Searching crystals of three elements for a given mean nearest-neighbour distance

Which of these 11 crystals of three elements has a mean nearest-neighbour distance of 2.18 Å, within 0.03 Å? We find out by calculating one candidate after another with SevenNet-0 in SevenNet 0.13.0. Known beforehand, the mean atomic mass of the candidates:

```
candidate  structure  mean atomic mass (u)
HfRhGe         P-62m                   118
LiAuO2          C2/c                    59
LiNi6P4        P-6m2                    44
Sc4In2O9          Cm                    37
Hf3Ti2N5        R-3m                    70
Gd3SnC         Pm-3m                   120
Li6Tl5Cd        P3m1                    98
Hf2TaC3       I4/mmm                    96
YZrPt2          Amm2                   143
Si3SnO8          R3m                    28
MgZnO2            Pm                    30
```

Earlier results on crystals of three elements link the two properties. Where the mean atomic mass is higher, the mean nearest-neighbour distance is mostly larger as well, and this guides which candidate to try.

First candidate: HfRhGe. Its mean nearest-neighbour distance comes out at 2.63 Å. Too high, so we go to a lower mean atomic mass: LiAuO2 (59 u), which gives 2.01 Å. Join the last two results with a straight line and the target falls at a mean atomic mass near 75 u. We take Hf3Ti2N5, with 70 u, and get 2.20 Å. This is the crystal that was sought, with a value matching 2.18 Å.